Screening crystals of space group P-42m that contain arsenic for a target density

Using PBE in VASP 6.6.1, we calculate the density of 11 crystals of space group P-42m that contain arsenic one at a time until we find one at 2.96 g/cm³, within 0.20 g/cm³. To guide the choice, the table gives the mean atomic mass of every candidate, which we already have.

| candidate | mean atomic mass (u) |
|---|---|
| Mg7MnAs4 | 43.7 |
| Cu2AuAsSe4 | 89.4 |
| Li7MnAs4 | 33.6 |
| ZrCoAs | 75.0 |
| B4BiSbAs2 | 65.5 |
| Al4SbAs2P | 51.3 |
| Zn3Cd3As4 | 83.3 |
| MnAg7As4 | 92.5 |
| Al6GaBAs8 | 52.6 |
| In4Sb2AsP | 101.1 |
| AlGa2InAs4 | 72.6 |

Within crystals of space group P-42m that contain arsenic, earlier results link a higher mean atomic mass to a higher density in most cases. This relation shapes the choice of candidates.

1. A first run for Cu2AuAsSe4 yields 6.27 g/cm³.
2. The result is above the target, which points to a crystal with a lower mean atomic mass. Next is Al4SbAs2P (51.3 u), giving 3.50 g/cm³.
3. From a linear estimate through the last two points, the target corresponds to a mean atomic mass near 43.9 u. The closest candidate left is Mg7MnAs4, at 43.7 u, which yields 3.13 g/cm³.

With this value inside the tolerance, the search is complete and this crystal is the answer.